### The transverse strain of ScAl3C3 (P6_3/mmc) as we varied the strain along [0001] under uniaxial stress

The question was at which strain along [0001] under uniaxial stress the transverse strain of ScAl3C3 (P6_3/mmc) would reach −0.07 %, within 0.01 %, and we answered it with PBEsol calculations in VASP 6.6.1. Only the settings -1, -0.5, +0.5 and +1 % are admissible for the calculations.

To begin with we ran at +1 %, and the result was −0.14 %. At this point the value was too low. We knew that a crystal that is stretched in one direction usually shrinks across it, so we moved to +0.5 %, which gave −0.07 %. This result was close enough to the target of −0.07 %, and the search ended after two runs.